Question: at which thickness of a film with (001) faces does the density of states near the Fermi level of HfNi (Cmcm) reach 1.01 states/eV per atom, within 0.01 states/eV per atom? Calculations with PBEsol in SIESTA 5.4.2 are used to find out. Runs can be done only at 6, 8, 10 and 12 Å.

At 12 Å the result is 0.75 states/eV per atom.

Too low on the first run, which already used an extreme setting. The remaining choices all lie on one side. Trying 8 Å: 0.81 states/eV per atom.

Moving further in the same direction, to 6 Å, gives 1.01 states/eV per atom.

This meets the target of 1.01 states/eV per atom. Search ends.